The aim is to find the biaxial strain in the (0001) plane at which the in-plane stress of Zr3SeS5 (R3) equals -1.61 GPa to within 0.20 GPa. Calculations were performed with r2SCAN+D3(BJ) in the unnamed plane-wave code. Within this data set, the setting takes the values -1, -0.5, +0.5 and +1 % only.

Starting at +0.5 %, the calculation gives 0.79 GPa.

The value obtained so far is too high, and more stretching needs more tensile stress. The search therefore moved to -1 %, where the result is -1.67 GPa.

The result agrees with the target of -1.61 GPa within the tolerance, so no further runs were made.